## Screening crystals that contain boron for a target shear modulus

This search goes through 15 crystals that contain boron, calculating the shear modulus of each in turn with PET-OMat-S in UPET 0.3.1, until one reaches 117.3 GPa within 5.0 GPa. The formation energy of each candidate is known from earlier calculations, as listed below.

```
candidate,formation energy (eV/atom)
HfTiB2 (P2_1/m),-0.75
GaB3SbN3 (R3m),-0.43
AlBSbAs (Cm),0.18
AlInB4P3N3 (Cm),-0.23
GaIn2B2P5 (R3m),0.04
Ti2SnB (P6_3/mmc),-0.52
AlGaBAs3 (P3m1),-0.08
TaMnB4 (Pmmm),-0.44
B2PN (Pmc2_1),-0.40
Fe2NiOsB4 (Pm),-0.23
InB2Sb3 (Imm2),0.37
Fe2WB4 (Immm),-0.34
Hf2Nb4B3C2 (C2),-0.62
NdB6 (Pm-3m),-0.47
Al2GaIn4B3Sb10 (C2),0.15
```

For crystals that contain boron, a higher formation energy has mostly gone with a lower shear modulus in earlier results. The choice is guided by that. A first calculation, for Ti2SnB, returns 76.8 GPa. Since the result falls short of the target, HfTiB2 follows, with a lower formation energy of −0.75 eV/atom, and yields 154.5 GPa. Linear estimate: a formation energy near −0.64 eV/atom. The closest remaining candidate is Hf2Nb4B3C2 at −0.62 eV/atom, which yields 139.1 GPa. Between −0.62 eV/atom and −0.52 eV/atom is where the formation energy of the wanted crystal should lie, judging by the results so far and the rule used for the search. No untried candidate lies in that range, so the search ends without a result. The closest value, 139.1 GPa, belongs to Hf2Nb4B3C2.